Screening crystals of space group P2_1/c by formation energy

The task: find one of 11 crystals of space group P2_1/c whose formation energy is -0.570 eV/atom, within 0.100 eV/atom. We calculate candidates one by one with PBEsol in VASP. The mean atomic mass of every candidate is already known. The table lists it.

| candidate | mean atomic mass (u) |
|---|---|
| Sn2As2O7 | 45.39 |
| BaSc2ZrO6 | 41.45 |
| Na3ScF6 | 22.79 |
| Pt2SiGe | 122.72 |
| TaAsO | 90.62 |
| Sn2P2O7 | 37.40 |
| ZrHfSi2 | 81.47 |
| TiCo2NiSi2 | 46.77 |
| YNbO4 | 40.97 |
| Sn2Sb2O7 | 53.90 |
| LiSe2C | 44.22 |

Earlier results for crystals of space group P2_1/c show that those with a higher mean atomic mass mostly have a higher formation energy. We use this to guide the choice. First we calculate YNbO4. We get -3.198 eV/atom. We need a higher value, so we move to a higher mean atomic mass. Pt2SiGe has 122.72 u and gives -0.614 eV/atom. This is the crystal we are looking for, so the search ends.